This search covers 8 crystals that contain phosphorus. The goal is an elastic constant C12 of 19 GPa, within 1 GPa. Candidates are calculated one at a time with RPBE in SIESTA.

For each candidate, the volume per atom is already known from previous calculations. The table collects them.

```
candidate	structure	volume per atom (Å³)
Al2PN	P3m1	15.56
In2AsP	P3m1	29.14
B2PN	P3m1	9.01
RbPb2PBr2	P-6m2	35.54
YPbPS	P4/mmm	25.50
In4AsP3	P-43m	28.26
AlGaInP3	P3m1	23.40
GaP	wurtzite	21.78
```

Among crystals that contain phosphorus, a larger volume per atom mostly goes with a lower elastic constant C12. This is known from earlier results. It guides the choice of candidates. We start with In4AsP3. The result is 40 GPa. The result is above the target. The next candidate should have a larger volume per atom. We take RbPb2PBr2, whose volume per atom is 35.54 Å³. It gives 19 GPa. The tolerance is met. We have found the crystal we were looking for.